The aim of this search is to find the pressure at which the mean nearest-neighbour distance of HfWSe5 (I4mm) reaches 2.407 Å, within 0.002 Å. Each run is a PET-OMat-S calculation in UPET. Only the settings 0, 1, 2 and 3 GPa can be computed.

A first run is made at 0 GPa. It gives 2.422 Å. So far the value is too high. It is known that pressure usually brings the atoms closer together, and this points to 1 GPa as the next setting. The run there returns 2.407 Å. This result is within the tolerance, so the search ends here.